The question is which of 10 crystals of space group Fm-3m has a volume per atom of 16.0 Å³, within 0.8 Å³. The volume per atom is calculated with SevenNet-0 in SevenNet, one candidate at a time.

The search can draw on the mean atomic mass, which is known for every candidate:

\begin{tabular}{lr}
\hline
candidate & mean atomic mass (u) \\
\hline
Li6CoCl8 & 25.6 \\
Ba2ZrTiO6 & 51.0 \\
Li2NbVO6 & 25.4 \\
Cs2ZrI6 & 124.3 \\
Na3InF6 & 29.8 \\
Ba2IrBiO6 & 77.2 \\
NaLaTi2O6 & 35.4 \\
Cs2SiF6 & 45.3 \\
K2YAuCl6 & 57.7 \\
K2NaGaCl6 & 38.4 \\
\hline
\end{tabular}

Earlier results for crystals of space group Fm-3m show that those with a higher mean atomic mass mostly have a larger volume per atom, and this guides the choice of candidates.

For K2NaGaCl6, the first candidate, the result is 27.0 Å³. A value that is too high calls for a lower mean atomic mass, so Li2NbVO6, whose mean atomic mass is 25.4 u, is calculated next, giving 11.6 Å³. A straight line through the last two results puts the target at a mean atomic mass of about 29.1 u. Of the remaining candidates, Na3InF6 comes nearest with 29.8 u and gives 15.7 Å³. This crystal is the one sought, which ends the search after three runs.